Task: find which of 12 crystals that contain chlorine has a density of 2.5 g/cm³, within 0.2 g/cm³. Density calculated one candidate at a time with PBE in VASP. Known mean atomic mass for all candidates:

```
candidate              mean atomic mass (u)
Ag5PS4ICl (Pm)                           72
Au6TeSCl2 (C2)                          141
Sn2NCl (R-3m)                            72
NaSnBr2Cl (P4/mmm)                       67
Ga2PCl (R-3m)                            51
EuBi2ClO4 (P4/mmm)                       84
K2MoBr3Cl3 (R3m)                         58
InAgAsCl (I2_12_12_1)                    83
NaLiCl2 (R-3m)                           25
K2LiLaCl6 (Fm-3m)                        44
Rb2SnBr3Cl3 (Fmm2)                       71
Cs2NaAuCl6 (I4/mmm)                      70
```

Guide for the search: in earlier results for crystals that contain chlorine, density mostly rises with mean atomic mass, a higher mean atomic mass going with a higher density.

1. Run 1, NaSnBr2Cl: density 3.0 g/cm³.
2. Too high, so the search moves to a lower mean atomic mass. K2MoBr3Cl3, with 58 u, gives 3.1 g/cm³.
3. Away from the target with K2MoBr3Cl3, contrary to what mean atomic mass suggested. Continuing the search. Next comes K2LiLaCl6, chosen for its lower mean atomic mass of 44 u because the last result was too high, and it yields 2.4 g/cm³.

This is the crystal sought. Search closed.